Which of 10 crystals that contain tungsten has a volume per atom of 18.1 Å³, within 0.4 Å³? We calculate the volume per atom with rev-vdW-DF2 in Quantum ESPRESSO 7.5, one candidate at a time. The mean atomic mass of every candidate is already known:

```
candidate          mean atomic mass (u)
TiWTe2Se2 (P-6m2)                   107
WGeO4 (P4/mmm)                       53
HfWMo2S8 (P-6m2)                     68
WS2 (R3m)                            83
Ti2ReWS8 (Pmm2)                      60
WMoTe2S2 (P3m1)                     100
WMo2Te4Se2 (P3m1)                   116
W2TeSe2S (P3m1)                     114
Zr2WSnTe8 (P3m1)                    125
Hf3WTe6Se2 (P3m1)                   137
```

Earlier results for crystals that contain tungsten show a trend: the mean atomic masses and volumes per atom mostly rise together. This trend steers the choice of the next candidate.

The first candidate is Hf3WTe6Se2, with a volume per atom of 27.7 Å³. The result exceeds the target. We move to a lower mean atomic mass and pick WMoTe2S2 (100 u), which gives 21.6 Å³. The linear estimate from the last two results is a mean atomic mass of about 79 u. The nearest remaining candidate is WS2, at 83 u, which gives 18.0 Å³. This crystal is the one the search looks for, and the search ends after three runs.